Which of the films with (110) faces has the wanted ionisation energy

The task is to find, among 9 films with (110) faces, a crystal with an ionisation energy of 3.323 eV, within 0.200 eV. We calculate the ionisation energy for one candidate after another, with HSE06 in the unnamed code. Before these calculations, the structures were relaxed with a different method, r2SCAN.

For reference, we list the band gap of each candidate. These values come from earlier calculations.

| candidate | crystal structure | film | band gap (eV) |
|---|---|---|---|
| HfO2(110) | P4_2/mnm | 6.9 Å | 5.59 |
| BiAsSe(110) | Pnma | 8.7 Å | 1.36 |
| LuVO4(110) | I4_1/amd | 7.5 Å | 4.18 |
| LaNiBi(110) | half-Heusler | 4.7 Å | 1.02 |
| TiNiGe(110) | half-Heusler | 7.9 Å | 0.41 |
| BeSnSb2(110) | I-42d | 14.9 Å | 0.44 |
| BaSrSi4(110) | C222_1 | 20.0 Å | 0.28 |
| AlN(110) | zinc blende | 18.6 Å | 4.05 |
| ZrTiO4(110) | C2/m | 11.0 Å | 4.87 |

The choice is guided by what earlier results show for films with (110) faces. Within this group, a larger band gap mostly comes with a higher ionisation energy.

For BeSnSb2(110), the first crystal we calculate, the ionisation energy is 4.851 eV. Since the value is too high, the next candidate should have a smaller band gap. We take BaSrSi4(110), with 0.28 eV, which gives 3.432 eV. With this, the target of 3.323 eV is met, and the search among the crystals ends.